Search among crystals of space group P-62m for a crystal with a specified mean nearest-neighbour distance

We searched 13 crystals of space group P-62m for a crystal whose mean nearest-neighbour distance equals 2.6222 Å to within 0.0400 Å, calculating one candidate at a time with PBE in the unnamed code.

Known values of the mean atomic mass for all candidates were as follows.

\begin{tabular}{lr}
\hline
candidate & mean atomic mass (u) \\
\hline
Lu3Sc5Te & 97.5 \\
Ti3W3SiGe2 & 96.5 \\
Rb5CuSe3 & 80.9 \\
AlNi6Sn2 & 68.5 \\
Ba2H3S6N & 40.3 \\
Lu3Sc5S & 86.9 \\
MgAgP & 54.4 \\
Ni6Si2B & 46.6 \\
Lu3Sc5Se & 92.1 \\
ZrTa2N3 & 82.5 \\
ScFeGe & 57.8 \\
LaMgGa & 77.6 \\
TiAgGe & 76.1 \\
\hline
\end{tabular}

Earlier results for crystals of space group P-62m had shown a tendency for those with a higher mean atomic mass to have a larger mean nearest-neighbour distance as well, and the search made use of this.

1. Starting with Lu3Sc5S, we obtained 2.9550 Å.
2. The result was too high, so a crystal with a lower mean atomic mass was chosen next: AlNi6Sn2, with a mean atomic mass of 68.5 u. It gave 2.4581 Å.
3. A linear estimate from the two most recent results put the target near a mean atomic mass of 74.6 u. The closest remaining candidate was TiAgGe, with 76.1 u, which yielded 2.6295 Å.

This value agreed with the target of 2.6222 Å within the tolerance, and the crystal was taken as the one sought.